Which of 15 crystals that contain titanium has a band gap of 3.0 eV within 0.2 eV? Candidates calculated in turn with r2SCAN using VASP 6.6.1.

Known values of mean nearest-neighbour distance from previous calculations, per candidate:

| candidate | mean nearest-neighbour distance (Å) |
|---|---|
| HfTiNb2Si4 (Pmmm) | 2.6143 |
| HfTiMo2S8 (C2/m) | 2.4347 |
| TiPtSi (half-Heusler) | 2.5418 |
| HfTiO4 (P4/mmm) | 2.1204 |
| Ti2O3 (R-3c) | 2.0149 |
| Zr2Ti2Si5Ge3 (C2) | 2.6186 |
| Ti2SnPbO6 (Amm2) | 1.9540 |
| LuScTi2O7 (C2) | 1.8882 |
| TiTaSi2 (Pm) | 2.5713 |
| TiTaVWC2 (Pm) | 2.0978 |
| CaTiO3 (I4/mcm) | 2.0461 |
| ZrTiGe2O8 (P2) | 1.9070 |
| SrCaTi2O6 (I4mm) | 2.0386 |
| Ti3NO2 (P-3m1) | 2.1121 |
| TiZnF6 (R-3) | 1.8948 |

For crystals that contain titanium, earlier results give a trend: where the mean nearest-neighbour distance is larger, the band gap is mostly smaller. The choice of candidates follows this.

The first candidate, Ti3NO2, gives 0.0 eV. To bring the result up, LuScTi2O7 is calculated next, with a smaller mean nearest-neighbour distance of 1.8882 Å. It gives 4.1 eV. From the last two results, linearly, target at mean nearest-neighbour distance ≈ 1.9483 Å. Ti2SnPbO6 comes closest with 1.9540 Å and gives 1.9 eV. Estimate by straight line: mean nearest-neighbour distance ≈ 1.9211 Å. Next ZrTiGe2O8 (1.9070 Å): 3.0 eV. This is the crystal sought. Search closed.